The aim is to find the share of N replaced by C that brings the density of states near the Fermi level of HfN (rock salt) to 0.14 states/eV per atom, within a tolerance of 0.01 states/eV per atom. The calculations are carried out with PBE in GPAW. No settings other than 0, 25, 50, 75 and 100 % could be computed in this series.

At 0 %, the result was 0.32 states/eV per atom.

Because the first run was made at the extreme setting and its result was too high, the search can proceed in one direction only. The run at 25 % followed and gave 0.26 states/eV per atom.

A straight line through the last two runs reaches the target at about 75 %. The nearest available setting, 75 %, gave 0.18 states/eV per atom.

The last two results, joined by a straight line, indicate roughly 100 %. At 100 %, the closest setting, the result was 0.14 states/eV per atom.

The target is thus met within the tolerance, and the search concludes.

The following table lists the runs in the order of their execution.

| share replaced (%) | DOS within 0.4 eV of the Fermi level (states/eV per atom) |
|---|---|
| 0 | 0.32 |
| 25 | 0.26 |
| 75 | 0.18 |
| 100 | 0.14 |